# Adjusting thickness of a film with (11-20) faces to reach a chosen mean nearest-neighbour distance in ZnTe (wurtzite)

I wanted to find the thickness of a film with (11-20) faces at which the mean nearest-neighbour distance of ZnTe (wurtzite) reaches 2.625 Å, within 0.002 Å, using PBE calculations in GPAW. I can only run calculations at the following settings: 4.4, 6.5, 8.7 and 10.9 Å.

I started at 6.5 Å and obtained 2.613 Å. With the value too low and only one run done, I chose 8.7 Å as a probe. It gave 2.614 Å.

The last step went the right way but not far enough, so I ran 10.9 Å next. It gave 2.625 Å. The result lies within the tolerance of the target, so no further runs are needed.